**Strain along [11-20] under uniaxial stress needed to reach a target band gap for AlGaInN3 (P3m1)**

For AlGaInN3 (P3m1), runs with PBE+D3(BJ) in CP2K search for the strain along [11-20] under uniaxial stress that brings the band gap to 0.75 eV, within 0.01 eV. All crystal structures had been relaxed with PBEsol before these calculations. Sampling is restricted to 0, +1.2, +2.4 and +3.6 %, with nothing in between.

A first calculation at +1.2 % returns 0.77 eV. That is too high, and one run does not show which way to go, so a second run follows at 0 %. It gives 0.80 eV. A straight line through the last two runs reaches the target at about +2.0 %. The nearest available setting, +2.4 %, gives 0.75 eV. The target of 0.75 eV is met within the tolerance, and the search is complete after three runs.